The target was a volume per atom of 11.929 Å³, within 0.010 Å³, for NbNi3 (Pmmn), to be reached by choosing the biaxial strain in the (001) plane. The calculations were done with PBEsol in SIESTA. The calculations could be set up only at the following settings: -0.75, 0, +0.75 and +1.5 %.

The first run, at 0 %, gave 11.828 Å³. At this point the result was too low. It is known that stretching a crystal usually gives it more volume, so the search moved to +0.75 %. This gave 11.926 Å³. This met the target within the tolerance. In all, two runs were made.